# Which biaxial strain in the (11-20) plane gives ZrRuSi (P-62m) the density we want?

I want the density of ZrRuSi (P-62m) to come to 7.400 g/cm³, within 0.010 g/cm³, and I search for the biaxial strain in the (11-20) plane that achieves this with PET-MAD-S 1.6 calculations in UPET. Runs are available at 0, +1, +2 and +3 % and at no other setting.

I start at 0 % and get 7.697 g/cm³. The value so far is too high. Since stretching a crystal usually lowers its density, I know which side to search on, and I try +2 % next. It gives 7.499 g/cm³. I fit a straight line to the last two runs and read off about +3.0 %. The run at +3 %, the nearest available setting, gives 7.407 g/cm³. That is close enough to 7.400 g/cm³, and the search ends.